The search described below seeks the thickness of a film with (11-20) faces at which MgBe2As2 (P-3m1) has a band gap of 0.73 eV, within 0.06 eV, with every run done with LDA in VASP 6.6.1. Before these calculations, all structures were relaxed with r2SCAN. Runs are available at 3.8, 7.5, 11.3 and 15.1 Å and at no other settings, which means the setting in question can only be one of these.

The search begins at 3.8 Å, where the result is 1.70 eV. With the first run placed at an extreme setting and its result too high, the remaining choices all lay on one side of it. The search therefore continued with 11.3 Å, and the result there was 0.76 eV. This lies within the tolerance, so the search ends here after two runs.